This search looks for the biaxial strain in the (110) plane at which the band gap of Bi2SeO2 (I4/mmm) comes to 1.52 eV, to within 0.01 eV. GLLB-SC calculations, run in GPAW. Geometry came from a prior PBEsol relaxation. Only 0, +1.2, +2.4 and +3.6 % are open for calculation.

The starting run, at +2.4 %, yields 1.58 eV. The value is above target. To find the direction, a second run at 0 % gives 1.71 eV. Straight-line estimate: +3.5 %. Next run at +3.6 %, the nearest available, returns 1.52 eV. This is within tolerance of the target, so the search ends.